Which of these 11 films with (001) faces has an ionisation energy of 4.87 eV, to within 0.10 eV? We work through them one at a time with PBE in Quantum ESPRESSO.

Before starting, it helps to have the mean nearest-neighbour distance of each candidate at hand. These values come from earlier calculations:

| candidate | crystal structure | film | mean nearest-neighbour distance (Å) |
|---|---|---|---|
| YNbO4(001) | P2/c | 8.0 Å | 1.9462 |
| Ga2O3(001) | C2/m | 22.9 Å | 1.8788 |
| ZrO2(001) | I4_1/amd | 5.4 Å | 2.0820 |
| PbS(001) | rock salt | 18.0 Å | 2.7855 |
| LaNbO4(001) | I4_1/a | 8.8 Å | 1.9634 |
| CaSe(001) | rock salt | 11.9 Å | 2.9415 |
| TiWO4(001) | P2_1/c | 9.9 Å | 1.8902 |
| SiO2(001) | rutile | 4.0 Å | 1.6642 |
| Co2SbAsS2(001) | P2_1 | 5.7 Å | 2.2547 |
| LuTaO4(001) | P2/c | 10.5 Å | 1.9408 |
| Ba2TiO4(001) | I4/mmm | 13.5 Å | 2.2161 |

Earlier results tell us that for films with (001) faces, the ionisation energy is mostly lower when the mean nearest-neighbour distance is larger. That guides the choice here.

We start with YNbO4(001), which gives 7.18 eV. That is too high, so next we take a crystal with a larger mean nearest-neighbour distance: CaSe(001), whose mean nearest-neighbour distance is 2.9415 Å. It gives 4.82 eV. The result lies within the tolerance, so this crystal is the one we wanted.